Setting the isotropic strain for a given band gap of ZnS (wurtzite)

For ZnS (wurtzite), the isotropic strain is to be found at which the band gap comes to 2.31 eV, with a tolerance of 0.02 eV. The runs are done with LDA in the unnamed code. Runs can be performed at the following settings only: -3, -2.4, -1.8, -1.2, -0.6 and 0 %.

The search is started at 0 %, where 2.19 eV results. Too low a value was returned by the first run, made at an extreme setting. This left settings on a single side, of which -0.6 % was taken next. It gave 2.28 eV. The last step went the right way but not far enough, so -1.2 % is tried next. It gives 2.36 eV. Between the neighbouring settings -1.2 % and -0.6 % the target of 2.31 eV is crossed, yet neither result falls within the tolerance. The best result, 2.28 eV, was obtained at -0.6 %. If a straight line is drawn between the two results, 2.31 eV is reached at about -0.83 %.